A crystal is sought among 11 crystals that contain indium whose formation energy lies within 0.0300 eV/atom of −0.6947 eV/atom. The candidates are calculated in turn with r2SCAN, run in the unnamed plane-wave code. The volume per atom of each candidate is known from earlier calculations and is listed below.

```
candidate    structure  volume per atom (Å³)
Sc3In2N5        I4/mmm                  11.9
YInPt2Sb        P4/nmm                  22.4
Ga3In2AsN4          P1                  14.8
InAu3           I4/mmm                  18.4
In3Au         P6_3/mmc                  26.7
In2BAs3           Imm2                  22.8
NaIn2         P6_3/mmc                  26.4
InSn         CsCl type                  27.0
InBSbAs            R3m                  21.8
Al3In       Cu3Au type                  18.5
Al2GaIn2N5         R3m                  12.6
```

Among crystals that contain indium, earlier results show a common trend: the larger the volume per atom, the higher the formation energy, in most cases. This trend directs the search.

1. The search begins with Sc3In2N5, and the result is −1.2427 eV/atom.
2. The result is below the target. The next candidate should have a larger volume per atom, and Al3In (volume per atom 18.5 Å³) gives 0.1780 eV/atom.
3. From a linear estimate, the target corresponds to a volume per atom of roughly 14.4 Å³. We therefore calculate Ga3In2AsN4, whose volume per atom of 14.8 Å³ is nearest to this, and obtain −0.2725 eV/atom.
4. The result is above the target. The next candidate should have a smaller volume per atom, and Al2GaIn2N5 (volume per atom 12.6 Å³) gives −0.6976 eV/atom.

Al2GaIn2N5 meets the target with −0.6976 eV/atom, after four runs.